### Finding a wanted minimum direct gap among sheets that contain tellurium

The aim is to find which of 10 sheets that contain tellurium has a minimum direct gap of 0.546 eV, within 0.050 eV. The minimum direct gap is calculated with LDA in the unnamed code, one candidate at a time. Values of the mean nearest-neighbour distance for the candidates are known from earlier calculations and are collected below.

```
candidate,form,mean nearest-neighbour distance (Å)
Sc3BiTe5Se,2 layers,2.780
WTe2,single layer,2.695
P2Te2Se,single layer,2.670
Y2Te2Se,single layer,2.926
GaTeCl,single layer,2.315
AsTeCl,single layer,2.374
Bi2Te2Se,2 layers,3.021
Sb4Te4SeS,single layer,2.804
BiTeCl,single layer,2.732
As2Te3,3 layers,2.718
```

Earlier results for sheets that contain tellurium show that those with a larger mean nearest-neighbour distance mostly have a smaller minimum direct gap. This guides the choice of candidates.

1. The search begins with Y2Te2Se, and the calculation gives 1.365 eV.
2. The value exceeds the target. The next choice is Bi2Te2Se, which has a larger mean nearest-neighbour distance of 3.021 Å, and the calculation gives 0.502 eV.

This is close enough to the target of 0.546 eV, and the search among the crystals ends here.